**On the biaxial strain in the (001) plane required for a given mean nearest-neighbour distance of Ba2TiSnO6 (Fm-3m)**

Which biaxial strain in the (001) plane brings the mean nearest-neighbour distance of Ba2TiSnO6 (Fm-3m) to 2.1842 Å, within 0.0010 Å? Calculations with PET-OMat-S+D3(BJ) in UPET 0.3.1 can answer this. The available settings are limited to -2, -1, 0, +1 and +2 %, so the answer has to be taken from among these.

At 0 %, the calculation gives 2.1804 Å. Because stretching a crystal usually moves its atoms apart, and the current value is too low, the appropriate next step is +2 %. The run there gives 2.1876 Å. Drawing a straight line through the two most recent points puts the target near +1.1 %, so the next run is at +1 %, the closest setting available, and it yields 2.1836 Å. With the result inside the tolerance, the search stops at this point.

For completeness, the runs are listed here in the order in which they were done.

```
strain (%),mean nearest-neighbour distance (Å)
0,2.1804
2,2.1876
1,2.1836
```